At what pressure does the mean nearest-neighbour distance of Ti3V2N5 (R-3m) equal 2.0481 Å to within 0.0020 Å? This is determined by PBEsol calculations in Quantum ESPRESSO 7.5. The set of permitted settings is restricted to 0, 5, 10, 15 and 20 GPa.

A first calculation at 0 GPa returns 2.0687 Å. Present result: too high. Relevant relation: pressure usually brings the atoms closer together. Next setting: 10 GPa. Result at 10 GPa: 2.0485 Å. The result lies within the tolerance, so the search ends here.